**Finding the pressure that gives TiSi2O6 (C222) a chosen density**

Calculations with MACE-MPA-0 in MACE are used to answer one question: at which pressure does TiSi2O6 (C222) reach a density of 2.416 g/cm³, within 0.008 g/cm³? The choice is restricted. Runs are possible at 0, 2, 4 and 6 GPa, and not at values in between.

The search begins at 0 GPa, and this run gives 2.317 g/cm³. Here the result is too low. Since pressure raises the density, we can tell where to look rather than guess. The next run uses 2 GPa, and it yields 2.359 g/cm³. The last two runs define a straight line. It meets the target at about 4.7 GPa, so we take the nearest setting, 4 GPa. The result is 2.400 g/cm³. Still short of the target, we push on in the same direction. At 6 GPa the value is 2.441 g/cm³. We have now tried 4 GPa and 6 GPa, which sit next to each other among the settings. Their results lie on either side of 2.416 g/cm³, but neither is close enough. The best we can report is 4 GPa, with 2.400 g/cm³. A straight line between the two points meets the target at roughly 4.8 GPa.

For reference, all of these runs are collected in the table that follows. They appear in the order in which they were carried out.

```
pressure (GPa)  density (g/cm³)
0                         2.317
2                         2.359
4                         2.400
6                         2.441
```